Among 9 crystals of space group Cm, I look for one whose minimum optical phonon frequency is 103.57 cm⁻¹ within 3.00 cm⁻¹. Each candidate gets its own PET-OMAD-S calculation in UPET 0.3.1.

The mean nearest-neighbour distance of each candidate is known from earlier calculations and is listed below.

| candidate | mean nearest-neighbour distance (Å) |
|---|---|
| YAl2InN4 | 1.96 |
| Sr4IBr7 | 3.04 |
| AlIn5As6 | 2.56 |
| YScAl4N6 | 1.93 |
| AlGa2InSb4 | 2.67 |
| Si4Ge5Sn2C | 2.27 |
| In2Ag2Si | 2.77 |
| GaIn4As5 | 2.57 |
| AlB5P6 | 1.99 |

The choice follows what earlier results show for crystals of space group Cm, namely that the minimum optical phonon frequency tends to fall as the mean nearest-neighbour distance rises. I start with AlB5P6, which gives 94.18 cm⁻¹. Below the target. A crystal with a smaller mean nearest-neighbour distance comes next, YScAl4N6 with 1.93 Å, giving 169.18 cm⁻¹. The result is above the target. Next is YAl2InN4, with a larger mean nearest-neighbour distance of 1.96 Å, which gives 103.16 cm⁻¹. With this crystal the search is complete after three runs.